The question is which of the 13 crystals of space group P3m1 that contain nitrogen reaches a band gap of 2.9 eV within 0.1 eV. Each candidate gets its own calculation with r2SCAN in the unnamed plane-wave code. The crystal structures used here were relaxed beforehand with PBE.

The mean atomic mass of each candidate is already known:

```
candidate   mean atomic mass (u)
ScGa5N6                     39.8
Hf5NbCN5                    89.0
Ga5InN6                     45.6
TiMoN2                      43.0
NbMo2CN2                    54.1
YGa5N6                      43.5
AlIn2N3                     49.8
Ti2NbMo3N6                  46.7
InAlN2                      42.5
GaAlN2                      31.2
AlGa5N6                     38.3
ZrHfCN                      73.9
HfNbCrN3                    60.9
```

The candidates are crystals of space group P3m1 that contain nitrogen. In earlier results for such crystals, a higher mean atomic mass mostly went with a smaller band gap. This rule guides the search.

First comes TiMoN2, with a band gap of 0.0 eV. Since this falls short of the target, the search moves to a lower mean atomic mass. AlGa5N6 has 38.3 u and gives 2.4 eV. That is too low. The next candidate has a lower mean atomic mass. It is GaAlN2, at 31.2 u, and it gives 2.9 eV. This crystal meets the target of 2.9 eV. The search stops here.